We want to know at what biaxial strain in the (001) plane the volume per atom of Al5Sb3Te3 (Pmm2) comes to 31.47 Å³, give or take 0.03 Å³. To find out, we run r2SCAN in VASP. The available settings are 0, +0.5, +1 and +1.5 %. Nothing in between can be computed.

We start at 0 % and get 31.14 Å³. It helps to remember that stretching a crystal usually gives it more volume. Our value is too low, so +0.5 % is the next setting on the right side, and it gives 31.31 Å³. A straight line through the last two runs reaches the target at about +0.97 %. The nearest setting available is +1 %, which gives 31.48 Å³. That falls within the tolerance, so the search is finished.